This section determines the share of C replaced by P that gives HfSiC2 (P3m1) a lattice parameter c of 5.3443 Å, within 0.0100 Å, from r2SCAN calculations in VASP 6.6.1. The available settings are limited to 0, 5.56, 8.33 and 16.67 %.

The first run, at 8.33 %, gives 5.4878 Å.

The result lies above the target, so we probe 16.67 % to see which way the value moves. This run gives 5.5991 Å.

The change goes the wrong way, so the next run uses 0 %, on the other side, and gives 5.3377 Å.

This value is within the tolerance, which ends the search.

Between the runs, exactly 5.3443 Å corresponds to roughly 0.37 %.